Searching over the biaxial strain in its plane for a target film height in CrMoO6 (single layer)

Our question concerns CrMoO6 (single layer): for which biaxial strain in its plane is its film height equal to 5.996 Å, within a tolerance of 0.007 Å? We answer it by calculation, using VASP with LDA+U. In the present case, a calculation can be run at -1, -0.5, 0, +0.5 and +1 % only.

We begin at 0 % and obtain 5.965 Å. The result falls short of the target. With only one point, the right direction is unknown, so a second calculation follows at +1 %. It gives 5.899 Å. A linear estimate from the last two runs places the target near -0.47 %. The closest setting we can use is -0.5 %, and there the result is 5.999 Å. This lies within the tolerance, and we stop the search at this point.